Finding the share of S replaced by Se at which TiS2 (single layer) reaches a target lattice parameter a

For TiS2 (single layer), the question was which share of S replaced by Se would bring the lattice parameter a to 3.3791 Å, within 0.0080 Å. Runs with PBE in CP2K were made to settle it. Only 0, 25, 50, 75 and 100 % were open to calculation, so the answer had to be chosen from among these values.

The search started with a run at 50 %, which gave 3.4129 Å. The value was too high. Since one run could not tell us the direction, we tried 100 % next and obtained 3.5005 Å. A straight line through the last two runs reached the target at about 31 %. The nearest available setting was 25 %, which gave 3.3741 Å. The value was within the tolerance of the target, which ended the search.